We want the share of Mg replaced by Zn at which Mg4Te2SeS (Pm) has a mean nearest-neighbour distance of 2.4846 Å, give or take 0.0060 Å. I used PET-OMat-S in UPET 0.3.1 to find it. The runs are limited to 0, 25, 50, 75 and 100 %.

Starting at 75 %, I got 2.5038 Å. That lies above the target. A second run at 50 % was needed to find the direction. It gives 2.5323 Å. A linear estimate through the last two runs points to about 92 %. 100 % is the nearest setting available, and it gives 2.4827 Å. That result meets the target within the tolerance. No further runs are needed.